**On the pressure at which K3AuO (Pm-3m) attains a set lattice parameter a**

Target: a lattice parameter a of 5.197 Å for K3AuO (Pm-3m), within 0.020 Å, reached by adjusting the pressure. Each run is a MACE-MPA-0 calculation in MACE. No settings other than 0, 1.5, 3 and 4.5 GPa are available for runs.

First, 0 GPa is tried, giving 5.270 Å. The value so far is too high. Since pressure usually shortens the lattice parameters, 3 GPa was run next. It gave 5.078 Å. A straight line through the last two runs reaches the target at about 1.1 GPa. The nearest available setting, 1.5 GPa, gives 5.158 Å. No setting meets the target. The results for the neighbouring settings 0 GPa and 1.5 GPa bracket 5.197 Å, yet both fall outside the tolerance. 1.5 GPa comes closest, at 5.158 Å. A straight line between the two results reaches the target near 1.0 GPa.